## Finding a wanted band gap among crystals of space group R3

We search 10 crystals of space group R3 for a band gap of 4.37 eV, within 0.09 eV. Each candidate is calculated in turn with PBE0@PBE in GPAW. Structures were taken from an earlier relaxation with PBEsol.

The table below gives the known mean atomic mass for each candidate.

\begin{tabular}{lr}
\hline
candidate & mean atomic mass (u) \\
\hline
AlInO3 & 38.0 \\
Cd2SiSnO6 & 46.8 \\
Zr3Ge3N8 & 43.1 \\
MgCdSn2O6 & 47.0 \\
KLiTa2Se6 & 88.2 \\
Li4TaNb2BiO12 & 39.8 \\
Si2SnPbS6 & 57.4 \\
GaIn3O6 & 51.0 \\
ZnCdSn2O6 & 51.1 \\
KLiTaNbS6 & 51.2 \\
\hline
\end{tabular}

Among crystals of space group R3, earlier results link a higher mean atomic mass to a smaller band gap in most cases. We use this to choose.

A first calculation on ZnCdSn2O6 gives 3.64 eV.

To bring the value up, a crystal with a lower mean atomic mass is chosen. This is Zr3Ge3N8 (43.1 u), which gives 4.11 eV.

A straight line through the last two results puts the target at a mean atomic mass of about 38.7 u. Of those left, AlInO3 is nearest, with 38.0 u. It gives 4.78 eV.

The linear estimate for the mean atomic mass is about 41.1 u. Li4TaNb2BiO12 comes closest among the remaining candidates, at 39.8 u. Result: 4.32 eV.

This is the crystal sought. The search ends after four runs.